## A screen of crystals that contain strontium for a chosen shear modulus

The question was which of 11 crystals that contain strontium had a shear modulus of 102.01 GPa, within 3.00 GPa. We calculated the shear modulus one candidate at a time, with PBEsol in Quantum ESPRESSO 7.5. Each candidate had a formation energy from previous calculations. These values are listed below.

<table>
<tr><th>candidate</th><th>structure</th><th>formation energy (eV/atom)</th></tr>
<tr><td>BaSr3Cl8</td><td>Pm-3m</td><td>−2.59</td></tr>
<tr><td>SrHfS3</td><td>cubic perovskite</td><td>−1.74</td></tr>
<tr><td>Sr4SeO3</td><td>Pm-3m</td><td>−2.31</td></tr>
<tr><td>Sr2VAlO6</td><td>Fm-3m</td><td>−2.96</td></tr>
<tr><td>Sr2TiSnO6</td><td>Fm-3m</td><td>−2.78</td></tr>
<tr><td>SrSnO3</td><td>cubic perovskite</td><td>−2.28</td></tr>
<tr><td>Sr4SO3</td><td>Pm-3m</td><td>−2.46</td></tr>
<tr><td>BaSrTiSnO6</td><td>F-43m</td><td>−2.77</td></tr>
<tr><td>SrO</td><td>rock salt</td><td>−2.83</td></tr>
<tr><td>BaSrAl8</td><td>Cmmm</td><td>−0.24</td></tr>
<tr><td>SrCaTi2O6</td><td>Fm-3m</td><td>−3.24</td></tr>
</table>

The choice followed earlier results for crystals that contain strontium. In these, the shear modulus was mostly lower where the formation energy was higher.

First came SrSnO3. Its shear modulus was 95.54 GPa. The result was below the target. We chose Sr4SO3, whose formation energy was lower at −2.46 eV/atom. It gave 49.26 GPa. Sr4SO3 moved the result away from the target, contrary to the rule. Other things besides formation energy mattered. The search went on. To raise the result, the next crystal has a lower formation energy: SrCaTi2O6, at −3.24 eV/atom. Its calculation gives 114.71 GPa. A linear estimate placed the target at a formation energy of about −3.09 eV/atom. Among the remaining crystals, Sr2VAlO6 was closest at −2.96 eV/atom. It came out at 119.58 GPa. The result for Sr2VAlO6 moved away from the target. This went against the rule of thumb. So formation energy was not all that counted. The search went on. We need a lower result, which points to a higher formation energy. BaSrTiSnO6, with −2.77 eV/atom, gives 101.56 GPa. This was the crystal we were looking for. The search stopped.